A search over films with (001) faces that contain oxygen for a given work function

The question here is which of 12 films with (001) faces that contain oxygen has a work function of 4.85 eV, within 0.09 eV. The work function is calculated with PBE in CP2K 2026.2, one candidate at a time. The table below lists the mean nearest-neighbour distance for each candidate, taken from earlier calculations.

| candidate | crystal structure | film | mean nearest-neighbour distance (Å) |
|---|---|---|---|
| GeO2(001) | I4_1/amd | 9.1 Å | 1.915 |
| SrRuO3(001) | Pnma | 11.1 Å | 2.069 |
| TiWO4(001) | P2/c | 7.3 Å | 1.889 |
| RuO2(001) | rutile | 4.6 Å | 1.883 |
| TiIr2WO8(001) | Immm | 9.8 Å | 1.953 |
| SrFePbO4(001) | – | 12 Å, Pb at the surface | 2.100 |
| Cr5S4O6(001) | – | 7 Å, S at the surface | 1.889 |
| Mn2CdO3(001) | – | 7 Å, Mn at the surface | 2.265 |
| Ir2SnO6(001) | – | 10 Å, Sn at the surface | 1.970 |
| IrO2(001) | rutile | 4.7 Å | 1.911 |
| SrCdFeO4(001) | – | 12 Å, Cd at the surface | 2.081 |
| SrCaCuO3(001) | – | 12 Å, Sr at the surface | 2.111 |

What helps here is that, for films with (001) faces that contain oxygen, earlier results show a larger mean nearest-neighbour distance mostly going with a smaller work function. I picked candidates on that basis.

I started with SrCdFeO4(001), which gave 4.37 eV. The result lies below the target. The next candidate was SrRuO3(001), with a smaller mean nearest-neighbour distance of 2.069 Å, and it gave 4.59 eV. That is too low, so the next candidate has a smaller mean nearest-neighbour distance: Ir2SnO6(001), with 1.970 Å. It gave 4.84 eV. That matches the target of 4.85 eV within the tolerance, so this is the crystal I was looking for. It took three runs to find it.